The strain along [001] under uniaxial stress is varied for PdPtSe4O10 (P-1). The aim is a minimum direct gap of 0.71 eV, with a tolerance of 0.01 eV. VASP 6.6.1 computes each run with rVV10. We can run the calculation at 0, +0.8, +1.6 and +2.4 %, and at no other setting.

First run: at 0 %, the value is 0.61 eV. An extreme setting was tried first. The value there is too low. Only one direction is left open. Setting +0.8 % is run next. It yields 0.64 eV.

A straight line through the last two runs reaches the target at about +2.67 %. The nearest available setting is +2.4 %. It gives 0.71 eV. The result is close enough to 0.71 eV. No further run is needed.